**Dependence of the band gap of ZnSO4 (F-43m) on pressure**

For ZnSO4 (F-43m), we seek the pressure at which the band gap comes to 8.282 eV within 0.040 eV, using GLLB-SC calculations in GPAW. All structures were first relaxed with PBEsol and then used for these calculations. Calculations are available only at 0, 1.5, 3, 4.5 and 6 GPa, so the answer must be chosen from these settings.

In the first run, at 0 GPa, the value obtained is 8.011 eV.

The opening run, at the outermost setting, returned a value that is too low. The remaining candidates all lie on one side of it, so 3 GPa follows, with a result of 8.523 eV.

A linear estimate places the target at about 1.6 GPa. At 1.5 GPa, the nearest available setting, the result is 8.284 eV.

This agrees with the target of 8.282 eV within the tolerance, so the search ends after three runs.